# Tuning the strain normal to the plane of In5Au3Sn3Sb (Amm2) by varying the biaxial strain in the (001) plane

We look for the biaxial strain in the (001) plane that brings the strain normal to the plane of In5Au3Sn3Sb (Amm2) to 1.0 %, with a tolerance of 0.2 %, using PBEsol calculations in VASP. Calculations can only be run at the following settings: -1.5, -0.75, +0.75 and +1.5 %.

The first run, at +1.5 %, gives -1.8 %. Our value is too low. It is known that a crystal that is stretched in a plane usually gets thinner across it, so the search continues with -0.75 %. This gives 1.0 %. This is within the tolerance, so the search stops here.